### Which of the crystals that contain tin has the wanted longitudinal speed of sound

Sought is a crystal among 11 crystals that contain tin whose longitudinal speed of sound lies within 0.10 km/s of 3.49 km/s. Calculations use MACE-MPA-0 in MACE, one candidate after another.

From earlier calculations, the candidates have the volumes per atom shown in the table.

| candidate | structure | volume per atom (Å³) |
|---|---|---|
| SnO2 | I4_1/amd | 14.118 |
| Mn3Au3Sn2 | Amm2 | 18.075 |
| Sr2RuSnO6 | P4/mmm | 13.291 |
| NaSrSn2O6 | Cmmm | 13.505 |
| KYSn2O6 | Fm-3m | 13.474 |
| SiGe2Sn | Pmm2 | 25.177 |
| V3Ge2Sn2C3 | P3m1 | 16.463 |
| HfAg5Sn2 | Pmm2 | 19.674 |
| ZnCdSnO4 | Pmma | 13.381 |
| Si3Sn5 | P-43m | 29.075 |
| Sn4Te2SeS | P2/m | 29.471 |

For crystals that contain tin, earlier results suggest that a larger volume per atom mostly comes with a lower longitudinal speed of sound. The candidates are picked with this in mind. The first candidate is SnO2, with a longitudinal speed of sound of 5.46 km/s. To bring the value down, SiGe2Sn is taken next, since its volume per atom is larger (25.177 Å³). The result is 4.58 km/s. That is too high, so a crystal with a larger volume per atom comes next: Sn4Te2SeS, with a volume per atom of 29.471 Å³. It gives 3.45 km/s. Here the crystal meets the target of 3.49 km/s, and no further candidates need checking.